The search covers 10 crystals of space group Fm-3m that contain oxygen, with the goal of a bulk modulus of 154 GPa to within 4 GPa. Candidates are calculated one by one with PBE as implemented in CP2K. From earlier calculations, the volume per atom is known for every candidate. The values are shown below.

```
candidate	volume per atom (Å³)
Ca6GeSnO2	22.3
Ba2TiPbO6	14.9
Sr2ZrTiO6	13.4
K2TaNbO6	13.0
Ba6SnPbO2	34.6
SrCaSn2O6	13.8
TiSnPb2O6	13.5
Ba2HfPbO6	15.7
Ba2SnPbO6	16.0
ScPb2SbO6	14.0
```

Among crystals of space group Fm-3m that contain oxygen, a larger volume per atom has mostly gone with a lower bulk modulus in earlier results, and the search makes use of this.

The search begins with SrCaSn2O6, and the calculation gives 131 GPa.

Because the last result is too low, the search moves to a crystal with a smaller volume per atom, namely K2TaNbO6 (13.0 Å³). The result is 181 GPa.

Since the result is above the target, a crystal with a larger volume per atom is chosen next. This is TiSnPb2O6, whose volume per atom is 13.5 Å³, and its result is 152 GPa.

Since this result is within the tolerance of the target value, the search among the candidates is complete.